Finding the biaxial strain in the (001) plane that gives Al2GaN3 (Cm) its wanted minimum direct gap

The task: find the biaxial strain in the (001) plane that gives Al2GaN3 (Cm) a minimum direct gap of 2.66 eV, within 0.03 eV. We use PBE in VASP. The available runs use 0, +1.2, +2.4 and +3.6 %, and nothing lies in between.

A first run at 0 % returns 3.19 eV. The search starts at the end of the available range, but the value there is too high. As a result, every remaining candidate lies on one side, and +1.2 % comes next. It yields 3.05 eV. The last two runs, joined by a straight line, point to about +4.5 %. At +3.6 %, the nearest available setting, we find 2.66 eV. This meets the target of 2.66 eV within the tolerance, after three runs in total.